**Candidates among crystals of space group R3m with a prescribed effective electron mass**

Here the aim was an effective electron mass of 0.423 mₑ, within 0.010 mₑ, among 14 crystals of space group R3m. Each candidate was calculated in turn at the rSCAN level in VASP. All calculations were performed on structures relaxed beforehand with PBE.

The band gap of each candidate, known from earlier calculations, is listed in the following table.

\begin{tabular}{lr}
\hline
candidate & band gap (eV) \\
\hline
InBN2 & 1.05 \\
Al5As2P3 & 1.70 \\
Si4GeSnN8 & 2.64 \\
MgCd4O5 & 0.32 \\
SnC & 0.91 \\
Al5Sb4P & 0.52 \\
Al2SbAs & 0.78 \\
AlBN2 & 3.73 \\
B2PN & 0.54 \\
BaPbSeS & 2.03 \\
AlGaSbAs & 0.63 \\
YSc2In2N5 & 1.15 \\
Cd7SeS6 & 1.07 \\
Si4GePbN8 & 1.28 \\
\hline
\end{tabular}

Earlier results for crystals of space group R3m show that those with a larger band gap mostly have a larger effective electron mass, and this trend guided the choice of candidates. For AlGaSbAs, the first candidate, the calculated effective electron mass is 0.091 mₑ. With the value below the target, we turned to Si4GeSnN8, whose band gap is larger at 2.64 eV, giving 0.301 mₑ. Next, AlBN2 was chosen for its larger band gap of 3.73 eV, since the previous value was too low. It yields 0.423 mₑ. Since its value matches the target of 0.423 mₑ within the tolerance, this crystal is the one that was looked for.